For a set of 10 crystals with the rock-salt structure, a candidate with a maximum zone-centre phonon frequency without LO shift of 290.74 cm⁻¹, within 10.00 cm⁻¹, was sought. The calculations were performed with the unnamed code and r2SCAN+D3(BJ)-ATM, one candidate at a time. Earlier calculations provide the mean nearest-neighbour distance for every candidate. These values are given below.

```
candidate  mean nearest-neighbour distance (Å)
MgO                                       2.10
SrO                                       2.57
NaI                                       3.20
CaTe                                      3.17
NaH                                       2.38
CaO                                       2.39
MgS                                       2.59
NaF                                       2.29
ZnO                                       2.13
MgSe                                      2.72
```

Earlier results for crystals with the rock-salt structure show that those with a larger mean nearest-neighbour distance mostly have a lower maximum zone-centre phonon frequency without LO shift. This trend was used to guide the choice of candidates. A value of 124.77 cm⁻¹ was obtained for the first candidate, NaI. As the value was too low, MgSe was taken next because of its smaller mean nearest-neighbour distance of 2.72 Å. A value of 191.69 cm⁻¹ was obtained. The result lay below the target. Accordingly, a candidate with a smaller mean nearest-neighbour distance was selected, namely CaO (2.39 Å), which gave 290.46 cm⁻¹. This crystal matches the target of 290.74 cm⁻¹ within the tolerance and was accordingly taken as the result of the search.